We search for the biaxial strain in the (110) plane that brings the Fermi velocity of Si2Sn (I4/mmm) to 12.811 ×10⁵ m/s within 0.020 ×10⁵ m/s, using PBEsol in VASP 6.6.1. The available runs cover -2.25, -1.5, -0.75 and 0 % and no settings in between.

We start at -2.25 % and obtain 12.924 ×10⁵ m/s. The search opens at the extreme end of the range, and the result there is too high. That leaves settings on one side only. We run -0.75 % next and obtain 12.648 ×10⁵ m/s.

A straight line through the last two runs reaches the target at about -1.64 %. The nearest available setting is -1.5 %, which gives 12.808 ×10⁵ m/s. That meets the target of 12.811 ×10⁵ m/s within the tolerance, and the search stops.